Screening crystals of space group P4/mmm for a given density

Using the chgnet package with CHGNet 0.3.0, the density is calculated for candidates from 10 crystals of space group P4/mmm, one at a time, until one reaches 4.515 g/cm³ within 0.100 g/cm³.

The search is guided by the mean atomic mass, which is already known for all candidates:

| candidate | mean atomic mass (u) |
|---|---|
| SrCdO2 | 58 |
| DyIn5Rh | 120 |
| LuVPb2O6 | 74 |
| LuTaPb2O6 | 87 |
| LaCuMo2O6 | 49 |
| Eu2TeS | 116 |
| LuNbPb2O6 | 78 |
| La2In8Ir | 126 |
| CdSnO2 | 66 |
| Ca2TiSnO6 | 34 |

Among crystals of space group P4/mmm, a higher mean atomic mass has mostly gone with a higher density in earlier results. This trend is used to choose which candidate to try. A first calculation, for SrCdO2, returns 5.951 g/cm³. With the value above the target, a candidate with a lower mean atomic mass is needed, and Ca2TiSnO6 (34 u) gives 4.514 g/cm³. The result is within tolerance of the target, which identifies this as the crystal sought.